# Target minimum direct gap of MgPb2TeO6 (Fm-3m): scan over biaxial strain in the (001) plane

This search looked for the biaxial strain in the (001) plane at which MgPb2TeO6 (Fm-3m) had a minimum direct gap of 2.280 eV, within 0.005 eV. All runs used PBE in VASP 6.6.1. The available settings were -0.5, 0, +0.5 and +1 %, and no runs were made at other values.

We started at +1 %, which gave 2.190 eV. The first result, obtained at the end of the available range, was too low. Only one direction was left to search, and 0 % was tried next. It gave 2.280 eV. With this result inside the tolerance, the search was complete after two runs.